**Biaxial strain in the (001) plane as a means to set the volume per atom of Al2CoNi (Cmmm)**

We determine, with PBE in CP2K, the biaxial strain in the (001) plane at which Al2CoNi (Cmmm) attains a volume per atom of 11.834 Å³ to within 0.008 Å³. Calculations are available only at -0.5, 0, +0.5 and +1 %.

At +1 %, the result is 11.987 Å³.

The result so far is too high. Given that stretching a crystal usually gives it more volume, +0.5 % is run next and yields 11.930 Å³.

The last two results, joined by a straight line, meet the target near −0.34 %. At −0.5 %, the closest available setting, the value is 11.830 Å³.

The result lies within tolerance, so the search stops after three runs.